Calculations with WC in SIESTA, made for one candidate at a time, are used to identify which of 12 crystals of space group P3m1 has a maximum zone-centre phonon frequency without LO shift of 346.19 cm⁻¹, within 20.00 cm⁻¹.

Each candidate's volume per atom, from earlier calculations, appears in the table below.

\begin{tabular}{lr}
\hline
candidate & volume per atom (Å³) \\
\hline
CsHfTlF6 & 17.5 \\
ZnHgTeSe & 29.0 \\
MgHgTe2 & 34.8 \\
InCuNF & 15.3 \\
MgSnN2 & 14.5 \\
GaInSb2 & 32.1 \\
GaBPN & 11.9 \\
AlGaBi2 & 32.5 \\
Al2SbAs & 26.4 \\
Sn2SeS & 26.7 \\
Al2GaAs3 & 23.3 \\
Zn2HgTe2Se & 28.9 \\
\hline
\end{tabular}

Earlier results for crystals of space group P3m1 show that those with a larger volume per atom mostly have a lower maximum zone-centre phonon frequency without LO shift, and this guides the choice.

As a starting point, CsHfTlF6 is calculated, giving a maximum zone-centre phonon frequency without LO shift of 585.88 cm⁻¹.

The value is above the target. Moving to a larger volume per atom, the search turns to Al2SbAs (26.4 Å³), which gives 356.45 cm⁻¹.

With this value inside the tolerance, the search is complete after two runs.